## Crystals of space group P3m1 that contain sulfur with a prescribed minimum direct gap

Among 15 crystals of space group P3m1 that contain sulfur, we look for one with a minimum direct gap of 2.021 eV, to within 0.040 eV. Candidates are calculated one after another with HSE06@PBE in GPAW 26.7.0. The crystal structures had been relaxed with PBE+D3(BJ) beforehand. The candidates, with their known mean atomic mass:

| candidate | mean atomic mass (u) |
|---|---|
| Al8Te2Se5S | 56.1 |
| ZrPtS4 | 69.1 |
| W4Se5S3 | 102.2 |
| Be3CS | 14.2 |
| ZrSn3Se6S2 | 82.1 |
| Sn3Se2S4 | 71.4 |
| ZrHfSn2S8 | 63.6 |
| ZrSnSe3S | 79.8 |
| Sn5Se2S8 | 67.2 |
| Zr3SnSe7S | 81.4 |
| Ga8Te2Se3S3 | 71.6 |
| W2TeS3 | 98.6 |
| Mo2TeSeS2 | 77.1 |
| HfSn3SeS7 | 69.8 |
| Hf2Sn2SeS7 | 74.8 |

Within crystals of space group P3m1 that contain sulfur, earlier results show that candidates with a higher mean atomic mass mostly have a smaller minimum direct gap. The next candidate is chosen accordingly.

First candidate: Ga8Te2Se3S3, with 0.728 eV. To raise the result, Be3CS is taken next, with a lower mean atomic mass of 14.2 u. It gives 2.882 eV. The value is above the target. The next candidate, Al8Te2Se5S, has a higher mean atomic mass of 56.1 u and yields 2.016 eV. This is the crystal that was looked for. The search took three runs.